# Which of the crystals that contain germanium has the minimum direct gap we are after?

We have 8 crystals that contain germanium and want one whose minimum direct gap is 1.092 eV, give or take 0.060 eV. The minimum direct gap is calculated with VASP at the PBE+U level, one crystal at a time. The following table gives the mean atomic mass of each candidate. These values are already known.

```
candidate   structure  mean atomic mass (u)
ZnGeP2          I-42d                    50
GeO2         P4_2/mnm                    35
ZnGeN2           R-3m                    42
Si2GeO6          C222                    25
MgGeP2          I-42d                    40
Ti2Ge3SnO9     P4/mmm                    38
GeSnO4          F-43m                    43
GeO2           P6_222                    35
```

In earlier results for crystals that contain germanium, the mean atomic mass and the minimum direct gap mostly move in opposite directions, with a higher mean atomic mass going with a smaller minimum direct gap. This tells us which candidate to pick. First, GeO2 (P4_2/mnm): the calculation gives 1.216 eV. Too high. Following the rule of thumb, we move to a higher mean atomic mass and try Ti2Ge3SnO9 (38 u), which gives 2.033 eV. With Ti2Ge3SnO9, we have moved away from the target despite the rule of thumb. The mean atomic mass alone does not decide the result, and we carry on searching. We are above the target, so we go to ZnGeN2, whose mean atomic mass is higher at 42 u. This gives 1.088 eV. That falls within the tolerance, so the search among the crystals is complete.